The task is to find which of 13 crystals that contain molybdenum has a Young's modulus of 467.9 GPa, within 10.0 GPa. The Young's modulus is calculated for one candidate at a time, with PET-OMat-S in UPET. The formation energy of every candidate is known from earlier calculations. It is listed below.

```
candidate,structure,formation energy (eV/atom)
CrMoS6,Fm-3m,0.13
TiCo2MoSi2,Pmc2_1,-0.69
FeMo3,R-3m,0.16
Co2WMo,Cmmm,0.04
TaMoSi3Ge,Amm2,-0.34
MoC,NiAs type,-0.03
V3MoC2,P-3m1,-0.43
Ga2FeMoGe2,P-4m2,-0.02
Zr2Fe8WMo,P3m1,-0.08
NbMoN2,Pmm2,-0.78
NbCo2Mo,Cmmm,0.00
HfMoSi,Ima2,-0.51
Mo3B,Cmcm,-0.18
```

The candidates are crystals that contain molybdenum. For such crystals that contain molybdenum, earlier results link a higher formation energy with a lower Young's modulus in most cases. The choice relies on this link.

A first calculation for Co2WMo gives 291.5 GPa. That is too low. The next candidate has a lower formation energy. It is TaMoSi3Ge, with a formation energy of -0.34 eV/atom. It gives 328.4 GPa. Too low. The next pick is TiCo2MoSi2, whose formation energy is lower, at -0.69 eV/atom. The result is 290.6 GPa. With TiCo2MoSi2, the result drifted away from the target. So the formation energy is only a rough guide. The search goes on. To bring the result up, NbMoN2 is calculated next, with a lower formation energy of -0.78 eV/atom. It gives 463.8 GPa. This is the crystal sought. The search is complete.